The biaxial strain in the (0001) plane at which BN (P6_3/mmc) reaches a given band gap

To find the biaxial strain in the (0001) plane at which BN (P6_3/mmc) has a band gap of 3.54 eV (within 0.02 eV), calculations were run with rev-vdW-DF2 using VASP. Within this data set, results can only be looked up at -1, 0, +1 and +2 %.

The search starts at 0 %, where the result is 3.48 eV.

This is too low. With one run it is not yet clear which way to go, so a second run is made at +2 %. It gives 3.33 eV.

A linear estimate from the last two runs gives about -0.8 %. The next run is therefore at -1 %, the nearest available setting, and the result is 3.57 eV.

The results for -1 % and 0 % bracket the target of 3.54 eV. These are neighbouring settings, and neither gives a result inside the tolerance. The best available is -1 %, which gives 3.57 eV. Drawing a straight line between the two results, the target would be reached at about -0.7 %.